### Sr2TiSnO6 (P4mm): steering its minimum direct gap with the biaxial strain in the (001) plane

The task is to find the biaxial strain in the (001) plane at which Sr2TiSnO6 (P4mm) has a minimum direct gap of 3.277 eV, within 0.009 eV. Calculations with RPBE, run in VASP, provide the answer. Before these calculations, the crystal structures were relaxed with LDA. The available runs cover 0, +0.75, +1.5 and +2.25 % and nothing in between.

At 0 %, the first calculation yields 3.342 eV.

The search began at one boundary of the settings, where the value proved too high. Moving to the only side left, it tries +1.5 % and finds 3.220 eV.

A linear estimate from the last two results points to about +0.80 %. We run the nearest available setting, +0.75 %, and get 3.282 eV.

With the target reached within the tolerance, no further runs are needed. In total the search took three runs.